This section follows a search for the biaxial strain in the (0001) plane that brings the minimum direct gap of Al2SbAs (R3m) to 1.024 eV, with a tolerance of 0.008 eV, based on HSE06@PBE runs in GPAW. Before these calculations, all structures were relaxed with PBE. Runs are available at -1.5, -0.75, 0, +0.75 and +1.5 % and at no other settings, which means the setting in question can only be one of these.

Starting at 0 %, the calculation gives 0.958 eV. Since the value is too low and one run cannot indicate the direction, a second calculation is carried out at +1.5 %, with a result of 0.853 eV. Drawing a straight line through the two most recent points puts the target at roughly -0.94 %, and the run at -0.75 %, the nearest available setting, yields 1.003 eV. The result moved toward the target without reaching it, so the search goes on to -1.5 %, where the value is 1.041 eV. The search ended without a setting inside the tolerance. Between the neighbouring settings -1.5 % and -0.75 %, the results bracket 1.024 eV, yet both miss it by too much. The closest is -1.5 % with 1.041 eV, while linear interpolation places the target near -1.16 %.